Calculations with PBEsol in GPAW 26.7.0 are made for one candidate after another, to find which of 10 crystals that contain arsenic has a formation energy of 0.17 eV/atom within 0.04 eV/atom. Each candidate's mean atomic mass is known beforehand and given in the table.

```
candidate             mean atomic mass (u)
Ca3ZrAs2C (P-6m2)                    53.33
AgAsF4 (Pmn2_1)                      43.13
Rb2NbAsP (Immm)                      73.95
Ga5InAs6 (P31m)                      76.08
K2AuAsCl6 (Fm-3m)                    56.28
AgSbAsI (Pmc2_1)                    107.86
ScVAs2 (R-3m)                        61.44
SrZnAl2As (P3m1)                     56.38
Al2GaInSbAs3 (P1)                    73.13
Al2GaInSb2As2 (Fmm2)                 78.98
```

Previous calculations on crystals that contain arsenic show a tendency for the formation energy to be higher when the mean atomic mass is higher, and this informs the selection.

For the first candidate, Ca3ZrAs2C, the formation energy is found to be -0.49 eV/atom. This is too low, so a crystal with a higher mean atomic mass is taken next: Ga5InAs6, whose mean atomic mass is 76.08 u. It gives -0.28 eV/atom. Since the result is too low, Al2GaInSb2As2 is chosen next for its higher mean atomic mass of 78.98 u. The result is -0.20 eV/atom. The value lies below the target. The next candidate has a higher mean atomic mass: AgSbAsI, at 107.86 u, which gives 0.18 eV/atom. This lies within the tolerance of the target, and the crystal is the one looked for. The search ends after four runs.